Question: at which number of layers does the band gap of SnSeS (P3m1) reach 0.630 eV, within 0.030 eV? We answer this with PBE+D3(BJ) calculations in Quantum ESPRESSO. Only the settings 1, 2, 3 and 4 layers are available for runs.

We start at 4 layers. The result is 0.417 eV.

The opening run used one end of the settings. Its value is below what we want. Only the settings on one side can help now. With 3 layers, the result is 0.617 eV. The result falls within the tolerance. The search is done, with two runs in total.